For Si3N4 (P6_3/m), the band gap depends on pressure. The aim is a value of 5.148 eV, within 0.010 eV. The calculations are done with rSCAN in Quantum ESPRESSO 7.5. The crystal structures were relaxed beforehand with r2SCAN. The settings at which a calculation may be performed are restricted to 0, 5, 10 and 15 GPa.

Start at 0 GPa. The result is 5.006 eV. An end setting was tried first, and the value was too low. The remaining settings all lie on one side of it. Next comes 5 GPa, which gives 5.078 eV. A linear estimate puts the target near 9.9 GPa. The nearest setting available is 10 GPa. There the result is 5.144 eV. The target is 5.148 eV, and this is within the tolerance. We stop here.